The target is a mean nearest-neighbour distance of 1.874 Å for TaAlO4 (Pbcn), with a tolerance of 0.002 Å. The biaxial strain in the (010) plane is varied between runs, each calculated with PBEsol in VASP. At settings other than -1.6, -0.8, 0, +0.8 and +1.6 %, no runs could be done.

A first run is made at 0 %. It gives 1.891 Å.

It is known that stretching a crystal usually moves its atoms apart. With the current value too high, the search therefore moves to -1.6 %, where the result is 1.875 Å.

With this value the tolerance is met, and the search is complete.